# Dependence of the Fermi velocity of GdMgHgPt (F-43m) on pressure

The pressure required for the Fermi velocity of GdMgHgPt (F-43m) to reach 6.750 ×10⁵ m/s, within a tolerance of 0.010 ×10⁵ m/s, is located by a series of PBEsol runs in FLEUR. The geometries used here were obtained from an earlier relaxation with PBE. Only the settings 0, 1.5, 3 and 4.5 GPa were accessible to the calculations.

A value of 6.654 ×10⁵ m/s results from the initial calculation at 0 GPa. The value from the first run at an extreme setting was found to be too low, which left settings on one side only. 3 GPa was taken next and gave 6.811 ×10⁵ m/s. Linear estimation based on the last two runs gives a setting of about 1.8 GPa. The run at 1.5 GPa, the closest available, results in 6.748 ×10⁵ m/s. The result falls within the tolerance, and the search was terminated at this point.

The following table gives all runs described above, in the sequence in which they were carried out.

| pressure (GPa) | mean Fermi velocity (×10⁵ m/s) |
|---|---|
| 0 | 6.654 |
| 3 | 6.811 |
| 1.5 | 6.748 |